Minimum direct gap of BeO (wurtzite) as a function of biaxial strain in the (0001) plane

Calculations with PBE in FLEUR determine the biaxial strain in the (0001) plane at which the minimum direct gap of BeO (wurtzite) comes to 7.810 eV, within 0.010 eV. Before these calculations, all structures had been relaxed with PBEsol. Runs are available only at -1.5, -1, -0.5 and 0 %.

The search starts at 0 %, which gives 7.652 eV. The starting setting lay at the limit of the range, and its value was below the target. All remaining candidates lay on one side of it. −0.5 % was tried next and gave 7.750 eV. By a straight line through the two latest values, the target lies at about −0.81 %. At −1 %, the nearest setting, the result is 7.807 eV. This lies within the tolerance of the target, so the search ends.